Finding the biaxial strain in the (001) plane at which ScInN2 (P-4m2) reaches a target strain normal to the plane

Using Quantum ESPRESSO with PBEsol, we search for the biaxial strain in the (001) plane that gives ScInN2 (P-4m2) a strain normal to the plane of 0.7 %, accepting any result within 0.1 % of this value. Only the settings -1, -0.5, +0.5 and +1 % are admissible in the runs, which means that the search proceeds over these values alone.

We begin at −1 %, where the calculation yields 1.4 %. As the current result is too high and a crystal that is stretched in a plane usually gets thinner across it, the search continues on the side this indicates, with −0.5 %. That run gives 0.7 %. The search thus ends at −0.5 %, where the value of 0.7 % agrees with the target within the tolerance. It took two runs.